To find, among 12 crystals that contain tungsten, the one with an effective hole mass of 0.82 mₑ, within 0.01 mₑ, I calculated the candidates one by one using r2SCAN+D3(BJ) in GPAW. From earlier calculations, the band gap of each candidate is already known, as the table below shows.

```
candidate    structure  band gap (eV)
W3MoTe2SeS5         Pm          0.805
W2Mo2Se5S3          Cm          0.952
WMoSe3S         P2_1/m          0.986
W5Se4S6             Cm          1.127
W2Se3S          Pmc2_1          1.082
W2Se3S            C2/m          1.042
W3TeSe2S3           Cm          0.888
W2Mo2Se7S           Pm          0.990
WSeS                Cm          1.118
W2Mo2Te5S3          Pm          0.734
WMo3S8            Pmm2          0.976
WMoTeSe2S           Pm          0.836
```

Among crystals that contain tungsten, a larger band gap has mostly gone with a smaller effective hole mass in earlier results, which helped decide which candidate to try.

For WSeS, the first one I calculated, the result was 0.74 mₑ. The value fell short, so I went on to W2Se3S (Pmc2_1), whose band gap of 1.082 eV is smaller. It came out at 0.78 mₑ. On a straight line through the previous two points the target falls at a band gap of about 1.046 eV. Taking the nearest candidate left, W2Se3S (C2/m) (1.042 eV), gave 0.79 mₑ. From a straight line through the last two results I estimated a band gap of about 0.922 eV, and W2Mo2Se5S3, at 0.952 eV, was the closest one still untried. Its result was 0.82 mₑ. This is therefore the crystal the search was meant to find, reached after four runs.